Which of 12 crystals of space group Pnma has a band gap on the k-point mesh of 2.1 eV, to within 0.1 eV? We calculate the band gap on the k-point mesh with PBE+U in VASP 6.6.1, one candidate at a time. Gaps under 0.1 eV are given as zero. For reference, the table below lists the formation energy of every candidate, taken from earlier calculations.

| candidate | formation energy (eV/atom) |
|---|---|
| CrPbBO4 | −2.344 |
| ErVO3 | −3.315 |
| Gd2In3Ru2 | −0.283 |
| NiCuAgO2 | −0.449 |
| HoCrO3 | −3.233 |
| MnAlGeO4 | −2.216 |
| EuCdAu | −0.619 |
| Gd2ErNi | −0.208 |
| VNiAgO4 | −1.606 |
| RbCoCu2O3 | −1.066 |
| EuErLuO4 | −3.798 |
| KGdF4 | −3.976 |

For crystals of space group Pnma, previous results suggest that the band gap on the k-point mesh is mostly smaller where the formation energy is higher. The choice is guided by this. For the first candidate, NiCuAgO2, the calculation gives 0.0 eV. The value is below the target, so we turn to a crystal with a lower formation energy. For VNiAgO4, at −1.606 eV/atom, the result is 2.1 eV. The search is therefore over: this crystal meets the requirement.